This entry follows a search among 10 films that contain tantalum for a density of states near the Fermi level of 0.395 states/eV per atom, to within 0.030 states/eV per atom. Each candidate was calculated in turn with r2SCAN in VASP.

The mean nearest-neighbour distance of each candidate is known from earlier calculations and listed below.

| candidate | crystal structure | film | mean nearest-neighbour distance (Å) |
|---|---|---|---|
| Ta2NbSi6(001) | C222 | 19.7 Å | 2.58 |
| TaB2(11-20) | P6/mmm | 9.3 Å | 1.98 |
| Ta2WMoSi8(010) | Cmm2 | 4.0 Å | 2.48 |
| TaW(010) | Cmme | 4.6 Å | 2.66 |
| TaNbC2(11-20) | R-3m | 6.3 Å | 2.11 |
| TaVRu2(110) | P4/mmm | 6.2 Å | 2.58 |
| TiTaC2(110) | P4/mmm | 6.6 Å | 2.15 |
| TaGe2(0001) | P6_222 | 4.5 Å | 2.62 |
| TaWMo3(010) | Cm | 8.9 Å | 2.66 |
| TaNbN2(11-20) | P-6m2 | 8.8 Å | 2.15 |

Within films that contain tantalum, the mean nearest-neighbour distance and the density of states near the Fermi level have mostly risen together in earlier results: a larger mean nearest-neighbour distance, a higher density of states near the Fermi level. That helps decide where to look.

The first candidate is Ta2WMoSi8(010), whose density of states near the Fermi level comes out at 0.828 states/eV per atom.

Too high, so we looked for a smaller mean nearest-neighbour distance. The choice is TaNbC2(11-20), whose mean nearest-neighbour distance is 2.11 Å, and the result is 0.391 states/eV per atom.

So this is the crystal we were after, and no further candidates need checking.